Using r2SCAN in GPAW, we will search for the pressure at which the mean nearest-neighbour distance of NbWMo (P3m1) comes to 2.7438 Å, allowing a deviation of 0.0010 Å. Keep in mind that runs can only be done at the following settings: 0, 2, 4 and 6 GPa.

As a first run, we take 0 GPa. This gives 2.7648 Å.

So far the value is too high. Since pressure usually brings the atoms closer together, the next setting should lie on the side this points to, so we try 4 GPa. It gives 2.7509 Å.

Using a straight line through the two latest results, the estimate is about 6.0 GPa. The closest setting we can use is 6 GPa, and it yields 2.7443 Å.

This result is close enough to the target of 2.7438 Å, and the search stops here after three runs.

The table below lists every run described above, in the order in which it was made.

```
pressure (GPa)	mean nearest-neighbour distance (Å)
0	2.7648
4	2.7509
6	2.7443
```